Which thickness of a hydrogen-capped film with (110) faces yields the wanted band gap in SiC (zinc blende)

At what thickness of a hydrogen-capped film with (110) faces does the band gap of SiC (zinc blende) reach 4.099 eV, within 0.050 eV? Calculations with GLLB-SC in GPAW 26.7.0 answer this. The geometries come from an earlier relaxation with PBEsol. Calculations can be done for 4.6, 6.2, 7.7 and 9.2 Å and for no other setting.

The first run, at 9.2 Å, gives 3.470 eV.
The result is too low, and the first run sat at the edge of the range. So only one direction is left. Running 7.7 Å gives 3.514 eV.
The direction was right, the step too small. Next is 6.2 Å, which gives 4.116 eV.
That is within the tolerance, so no further run is needed. Total: three runs.